The search here runs through 13 crystals that contain titanium, looking for a formation energy of −1.4254 eV/atom within 0.0400 eV/atom. Each candidate is calculated in turn with PET-OMat-S, using UPET. The table below lists the mean nearest-neighbour distance of each candidate, taken from earlier calculations.

```
candidate	structure	mean nearest-neighbour distance (Å)
TiPdGe	P-62m	2.58
Ti3VWC5	R3m	2.14
TiCrAlC	P6_3mc	2.18
Ti2Nb3Ge3	P6_3/mcm	2.64
Ti2Al2Ni2CuRu	P4mm	2.58
ZrTi2WC4	R-3m	2.20
Ti6VC2N5	R3m	2.12
HfTiRuN3	P3m1	2.14
Ti3NiRh2	P-3m1	2.64
TiAl8Ag3	C222	2.70
TiNbN2	I4_1/amd	2.13
TiTaMoP3	P3m1	2.50
TiMoGe	P-62m	2.61
```

A useful pattern holds for crystals that contain titanium in earlier results: a larger mean nearest-neighbour distance mostly comes with a higher formation energy.

To begin, HfTiRuN3 is calculated. Its formation energy is −1.0267 eV/atom. Too high, then. Next is Ti6VC2N5, whose mean nearest-neighbour distance of 2.12 Å is smaller, and it yields −1.4245 eV/atom. This is the crystal the search was looking for, found after two runs.